Our target is an ionisation energy of 7.58 eV, with a tolerance of 0.10 eV. The candidates are 17 films with (100) faces. We compute their ionisation energies one by one with PBE in CP2K 2026.2.

For each candidate, the mean nearest-neighbour distance is known from earlier work. We list them here.

```
candidate,crystal structure,film,mean nearest-neighbour distance (Å)
YTaO4(100),I-4m2,8.0 Å,1.9687
ScTaO4(100),Cmmm,6.7 Å,1.8893
SnO2(100),rutile,12.1 Å,2.0814
Al3AsP2(100),–,"8 Å, As at the surface",2.3643
Zr3Hf2O10(100),–,"9 Å, Hf at the surface",2.0493
LaTaO4(100),I-4m2,10.0 Å,2.0094
K5Br2Cl3(100),C2/m,6.6 Å,2.9951
NbGaO4(100),Cmmm,9.8 Å,1.9212
ScGaO3(100),C2/m,19.0 Å,1.9119
SrBrF(100),P4/nmm,6.3 Å,2.7065
AlGaO3(100),–,"12 Å, Al at the surface",1.8626
GeO2(100),P4_12_12,7.4 Å,1.7647
TiO2(100),P4_2/mnm,13.8 Å,1.8736
GaInSbAs(100),Pmm2,10.9 Å,2.6245
Al6AsP4N(100),–,"8 Å, N at the surface",2.2040
ZrHfO4(100),Pmmn,7.1 Å,2.0142
HfO2(100),P4_2/nmc,12.6 Å,2.0407
```

For films with (100) faces, earlier results link the mean nearest-neighbour distance to the ionisation energy. A larger mean nearest-neighbour distance mostly comes with a lower ionisation energy. The search follows this trend. First we take LaTaO4(100). Its ionisation energy is 5.23 eV. The last result lies below the target. We pick AlGaO3(100), since its mean nearest-neighbour distance of 1.8626 Å is smaller. Its result is 6.88 eV. A linear estimate from the last two results suggests a mean nearest-neighbour distance of about 1.8003 Å. Among those left, GeO2(100) is nearest, at 1.7647 Å. Its result is 7.60 eV. The result agrees with the target 7.58 eV within the tolerance. The search ends with this crystal after three runs.